To find the pressure giving AlN (wurtzite) a maximum zone-centre phonon frequency without LO shift of 802 cm⁻¹ (tolerance 3 cm⁻¹), a series of MEAM calculations was run in LAMMPS 22 Jul 2025. Runs are limited to 0, 2, 4 and 8 GPa.

A first calculation at 8 GPa yields 856 cm⁻¹. Run 1 was made at an extreme setting. Its result exceeds the target, which leaves the settings on one side as the only candidates. 4 GPa follows and yields 830 cm⁻¹.

A linear estimate from the last two points puts the target near −0.3 GPa. The run at 0 GPa, the closest available setting, gives 803 cm⁻¹. The deviation from the target is within the tolerance, which ends the search.